### Finding the biaxial strain in the (0001) plane that gives Si5Ge9 (R3m) the wanted mean nearest-neighbour distance

At which biaxial strain in the (0001) plane does the mean nearest-neighbour distance of Si5Ge9 (R3m) reach 2.401 Å, within 0.002 Å? I answer this question with PBEsol calculations in Quantum ESPRESSO 7.5. For this question, I am limited to -1.6, -0.8, 0, +0.8 and +1.6 %.

I begin at +1.6 %, which gives 2.414 Å. My result is too high at this point. Since stretching a crystal usually moves its atoms apart, the next setting should be +0.8 %. It gives 2.408 Å. If I draw a straight line through the last two results, it meets the target near -0.13 %. I run the closest available setting, 0 %, and obtain 2.401 Å. That is close enough to the target of 2.401 Å, and I stop after three runs.